The question was which of 13 crystals that contain nitrogen had a density of 4.223 g/cm³, within 0.400 g/cm³. We calculated the density one candidate at a time, with PBE in the unnamed plane-wave code.

The table below gave the mean atomic mass of each candidate, known before the search started.

```
candidate	mean atomic mass (u)
Zr4C3N (Pm-3m)	52
Sc4AlN5 (I4/mmm)	28
V3Al3N8 (P-6)	25
TaWN2 (Imm2)	98
ZrTi3TaN5 (I4mm)	49
Ge2SiN4 (Cc)	33
Al2In6AsN7 (Cm)	57
Ga4As2PN (Cm)	59
Zr2Hf2N3 (R3m)	83
AlInSbN (P3m1)	69
Y2Si3N4O3 (P-42_1m)	31
Hf3C3N8 (Imm2)	49
RuWN (I-4m2)	100
```

The choice was guided by earlier results for crystals that contain nitrogen, where those with a higher mean atomic mass mostly also had a higher density. First up was V3Al3N8. Its density was 3.233 g/cm³. Since the result was below the target, we moved to a higher mean atomic mass and took Y2Si3N4O3 (31 u), which gave 4.216 g/cm³. That result met the target, and we were done after two runs.